We search 10 crystals of space group Fd-3m that contain oxygen for a band gap of 2.89 eV, allowing 0.10 eV. One candidate at a time is calculated with PBE in VASP. The structures used here come from an earlier relaxation with PBEsol. The following table gives the known mean atomic mass for every candidate.

```
candidate  mean atomic mass (u)
Cd2Re2O7                     64
KTlO2                        69
Fe3O4                        33
La2Ti2O7                     44
Ca2Nb2O7                     34
Cd2Ru2O7                     49
Cd2Os2O7                     65
KAlO2                        25
Nb2Hg2O7                     64
Cd2Sb2O7                     53
```

Guide for the search: in earlier results for crystals of space group Fd-3m that contain oxygen, a higher mean atomic mass mostly came with a smaller band gap.

First comes Ca2Nb2O7, whose band gap is 1.67 eV. This is too low, so the next candidate has a lower mean atomic mass: KAlO2, at 25 u. It gives 2.96 eV. Its value matches the target of 2.89 eV within the tolerance, so this is the crystal we were looking for.